One at a time, 14 crystals of space group C2/m are calculated with PET-OMat-S in UPET 0.3.1 until one gives a Young's modulus of 151.7 GPa within 20.0 GPa. For each candidate, the mean nearest-neighbour distance from earlier calculations is shown below.

```
candidate    mean nearest-neighbour distance (Å)
Na2In3AgS6                                  2.70
Ni3P2Cl2                                    2.29
Zr4TiN5                                     2.23
Mn3CrCo4Ge4                                 2.42
MnFeB8                                      1.77
Sc7AlN8                                     2.21
ScAlGa6N8                                   2.08
LiZr2S4                                     2.58
TiW5N6                                      2.06
Y3Al4N7                                     2.07
VW2Si6                                      2.59
FeWB8                                       1.82
CdPbS2                                      2.73
FeCo2Pd2                                    2.50
```

For crystals of space group C2/m, earlier results show that a larger mean nearest-neighbour distance mostly goes with a lower Young's modulus. This trend guides the choice of the next candidate.

Starting with CdPbS2 yields 63.5 GPa.

Next is LiZr2S4, whose mean nearest-neighbour distance of 2.58 Å is smaller. Its result is 67.6 GPa.

A smaller mean nearest-neighbour distance is needed, and Mn3CrCo4Ge4 (2.42 Å) is calculated next, returning 160.5 GPa.

Matching the target of 151.7 GPa, this crystal is the one sought, found after three runs.